Screening films with (100) faces for a target ionisation energy

In this section, 9 films with (100) faces were searched for one with an ionisation energy of 3.81 eV to within 0.09 eV. The runs were made one after another with optB88-vdW in CP2K. All structures used here had first been relaxed with PBE. Earlier calculations had already given the band gap for every candidate. These values are collected below.

```
candidate,crystal structure,film,band gap (eV)
Sr2MgZnP2F2(100),–,"8 Å, Mg at the surface",0.719
SiGe4(100),C2/m,"17.4 Å, H-capped",0.620
ZnGeN2(100),Pna2_1,13.8 Å,1.000
Na6PbO5(100),I4mm,11.7 Å,0.162
Pt3Ge2(100),Cmcm,3.5 Å,0.207
ZnAg2SiSe4(100),I-4,15.0 Å,1.012
Cd4PbSe5(100),Imm2,4.4 Å,2.043
Cd2SnF6(100),I4/mmm,7.9 Å,1.416
ZrHfO4(100),I-4m2,4.0 Å,4.206
```

Among films with (100) faces, a larger band gap had mostly gone with a higher ionisation energy in earlier results. The choice of candidates followed this trend. Starting with Pt3Ge2(100), the calculation gave 5.24 eV. Since the result was too high, the search moved to Na6PbO5(100), a crystal with a smaller band gap of 0.162 eV. Its value was 3.85 eV. The crystal examined last was accordingly the one being looked for.